### Determination of the strain along [001] under uniaxial stress at which RuSi (CsCl type) attains a target density

The strain along [001] under uniaxial stress at which the density of RuSi (CsCl type) reaches 8.729 g/cm³, within 0.010 g/cm³, was sought by calculations at the PBEsol level with GPAW. No runs can be carried out except at -4.5, -3, -1.5 and 0 %.

The starting point was -3 %, for which 8.808 g/cm³ was found. A value that is too high has been obtained up to this point. Since stretching a crystal usually lowers its density, the setting -1.5 % is selected next, and the result is 8.735 g/cm³. The target of 8.729 g/cm³ is thus met within the tolerance, and the search is ended after two runs.